I want to find the biaxial strain in the (100) plane at which GeO2 (rutile) has a volume per atom of 9.22 Å³, to within 0.03 Å³. The runs use rigid-ion Morse in LAMMPS 22 Jul 2025. The setup allows runs at -3.6, -2.4, -1.2 and 0 %, with no settings in between or beyond these.

The run at 0 % comes out at 9.40 Å³. The value so far is too high. Since stretching a crystal usually gives it more volume, the next run moves to -1.2 %, which gives 9.27 Å³. The value changed the right way but not enough, so I go on to -2.4 %, which gives 9.14 Å³. Result: no suitable setting. -2.4 % and -1.2 % are adjacent, and the target of 9.22 Å³ falls between their values, though neither is within the tolerance. Of the two, -1.2 % is closer, giving 9.27 Å³. Linear interpolation suggests the target would be met at about -1.7 %.